At which pressure does the lattice parameter c of Ta2NbW2C5 (R-3m) reach 37.781 Å, within 0.030 Å? We answer this with calculations using CHGNet 0.3.0 in the chgnet package. Runs can be done at 0, 2.5, 5, 7.5 and 10 GPa, and at no other setting.

Starting at 0 GPa, the calculation gives 38.243 Å.

At this point the result is too high. It is known that pressure usually shortens the lattice parameters. Applying this, the next setting is 2.5 GPa, and the run gives 38.028 Å.

A straight line through the last two runs reaches the target at about 5.4 GPa. The nearest available setting is 5 GPa, and it gives 37.924 Å.

A linear estimate from the last two runs puts the target near 8.4 GPa. We use the closest available setting, 7.5 GPa. It gives 37.767 Å.

This result is within the tolerance, and the search ends after four runs.